## Biaxial strain in the (0001) plane needed for a given minimum direct gap in Al2GaInO6 (R3)

The question here is at which biaxial strain in the (0001) plane the minimum direct gap of Al2GaInO6 (R3) reaches 2.85 eV, within 0.01 eV. It is answered with PBE calculations in ABINIT. Calculations for this entry are available only at -0.8, 0, +0.8 and +1.6 %.

A first calculation at 0 % returns 2.94 eV. This is too high, and since a single run does not show which way to go, a second one is made at −0.8 %, giving 3.02 eV. Taking a straight line through the previous two runs, the target falls at about +0.90 %, and the closest setting that can be used, +0.8 %, produces 2.85 eV. The value is close enough to the target of 2.85 eV, which ends the search after three runs.